The aim is to find the strain along [001] under uniaxial stress at which NbW3S8 (Pmm2) has a mean nearest-neighbour distance of 2.407 Å, within 0.001 Å. Method: PBE+D3(BJ) in VASP. The search is limited to -2.4, -1.2, 0, +1.2 and +2.4 %, as runs at other settings are not possible.

First run: +2.4 %, result 2.416 Å.

The value so far is too high. Since stretching a crystal usually moves its atoms apart, the next setting is +1.2 %. It gives 2.415 Å.

The last step went the right way but not far enough. At 0 %, further on, the result is 2.413 Å.

A straight line through the last two runs reaches the target at about −3.6 %. The nearest available setting is −2.4 %, which gives 2.400 Å.

By a straight line through the last two points, the target lies at about −1.1 %. −1.2 % is the nearest setting and gives 2.407 Å.

This meets the target of 2.407 Å within the tolerance, and the search ends after five runs.

Below are the runs in sequence, as described above.

```
strain (%)  mean nearest-neighbour distance (Å)
2.4                                       2.416
1.2                                       2.415
0                                         2.413
−2.4                                      2.400
−1.2                                      2.407
```